The question addressed is which of 14 crystals of space group R3m that contain selenium has a formation energy of -0.278 eV/atom, within 0.030 eV/atom. The formation energy is calculated one candidate at a time with SevenNet-0+D3(BJ) in SevenNet 0.13.0. For each candidate, the volume per atom has been determined in earlier calculations. These values are collected in the table below.

```
candidate    volume per atom (Å³)
SbAsTeSe2                  25.809
Zn7Se3S4                   20.849
Sb2TeSe2                   28.175
Bi3SbSe6                   27.813
Sc2Sb2Te5Se                29.004
GaInSeS                    25.295
Ga2SeS                     22.926
Sb2As2Te5Se                28.342
MnCdSe2                    26.756
In2SeS                     28.152
MoSeS                      18.498
BiSb3Te3Se3                29.332
Al2SeS                     22.745
Zn2Cd2SeS3                 22.973
```

Among crystals of space group R3m that contain selenium, a larger volume per atom has mostly been found together with a higher formation energy in earlier results. The choice of the next candidate is guided by this.

A first calculation was made for MnCdSe2, giving -0.480 eV/atom. To bring the result up, a candidate with a larger volume per atom is needed. The next calculation is for Sc2Sb2Te5Se, with a volume per atom of 29.004 Å³, and gives -0.750 eV/atom. Contrary to the rule of thumb, Sc2Sb2Te5Se gave a value further from the target, which shows that the volume per atom does not decide the matter alone. The search was then continued. Since the result was too low, BiSb3Te3Se3 was chosen next for its larger volume per atom of 29.332 Å³. A value of -0.260 eV/atom was obtained. This crystal is therefore taken to be the one sought, and the search is concluded after three runs.